### Selection from crystals of two elements by density

The search covers 11 crystals of two elements, with the aim of finding a density of 6.889 g/cm³ (tolerance 0.300 g/cm³). Candidates were calculated one after another with SevenNet-l3i5 in SevenNet. The mean atomic mass of each candidate, known beforehand, is listed below.

```
candidate	mean atomic mass (u)
AlCu2 (I4/mmm)	51
Si5Ge3 (Cm)	45
TlS (I4/mcm)	118
TaMo3 (P4/mmm)	117
Al3Ir (C2/m)	68
CrB (Cmcm)	31
ReB2 (P6_3/mmc)	69
Al3Ga2 (C2/m)	44
Ag2Pd7 (P-31m)	107
KI (CsCl type)	83
PtSb2 (P-3m1)	146
```

For crystals of two elements, earlier results indicate that the density tends to be higher when the mean atomic mass is higher. This was used to select the next candidate.

1. The first candidate is Al3Ga2, with a density of 4.212 g/cm³.
2. Too low. Moving to a higher mean atomic mass, the next candidate is ReB2 (69 u), which yields 12.489 g/cm³.
3. A straight line through the last two points reaches the target at a mean atomic mass of about 52 u. Among the candidates not yet calculated, AlCu2 (51 u) is closest and yields 6.720 g/cm³.

The target is met by AlCu2, which gives 6.720 g/cm³. The search took three runs.